We have 10 crystals that contain barium. We want one with a minimum direct gap of 4.0 eV, give or take 0.1 eV. Each candidate is calculated in turn with PBEsol in GPAW. The formation energy of every candidate is known from earlier calculations. Here they are.

```
candidate,formation energy (eV/atom)
Ba3SeO2 (I4/mmm),-2.15
Ba2PdH6 (Cmce),-0.53
Ba3Ti2SnO9 (Cmm2),-2.89
BaZnCl2F2 (R-3m),-2.06
Ba2LaVO6 (I4/m),-2.87
BaMgCdTeO6 (F-43m),-1.82
BaCaMg4Bi4 (P2/m),-0.60
BaZrAl2O6 (R32),-2.95
Ba3HfTi2O9 (P4mm),-3.24
Ba2Zr7O16 (R-3),-3.45
```

Among crystals that contain barium, a higher formation energy mostly goes with a smaller minimum direct gap. Earlier results show this. It guides which candidate to try next.

Starting with Ba3Ti2SnO9, we obtain 2.5 eV. We are below the target. We pick a crystal with a lower formation energy. That is Ba2Zr7O16, with -3.45 eV/atom, and it gives 4.0 eV. The target was 4.0 eV. This crystal meets it, so the search stops here.